**Finding the biaxial strain in the (100) plane that gives HfSiO4 (Cmmm) a prescribed band gap**

For HfSiO4 (Cmmm), the band gap depends on the biaxial strain in the (100) plane. The aim is to find the setting that gives 2.33 eV within a tolerance of 0.01 eV, and r2SCAN calculations in GPAW 26.7.0 are used for this. All structures used here had been relaxed beforehand, with PBE. The settings at which a calculation may be performed are restricted to -2.4, -1.2, 0, +1.2 and +2.4 %.

A starting value of 2.49 eV is obtained at +1.2 %. As the result lies too high and one run gives no direction, a second calculation is carried out at 0 %. It yields 2.45 eV. If the last two points are joined by a straight line, the target is met at roughly −3.6 %. At −2.4 %, the nearest setting that can be used, the result is 2.33 eV. The target of 2.33 eV is thus met within the tolerance, and the search is complete after three runs.